Determination of the biaxial strain in the (0001) plane giving a set density for Co3Ru (R-3m)

Question: at which biaxial strain in the (0001) plane does the density of Co3Ru (R-3m) reach 10.58 g/cm³, within 0.02 g/cm³? Answered by calculations with PBEsol in VASP. The admissible settings are -3, -2, -1 and 0 %, and no others.

The first run is at 0 % and gives 10.27 g/cm³. The value is too low. Given that stretching a crystal usually lowers its density, the appropriate next setting is -1 %. The run with -1 % gives 10.42 g/cm³.

The last two runs, joined by a straight line, put the target near -2.1 %. Run at -2 %, the closest available: 10.57 g/cm³. That meets the target of 10.58 g/cm³ within the tolerance, so no further run is needed.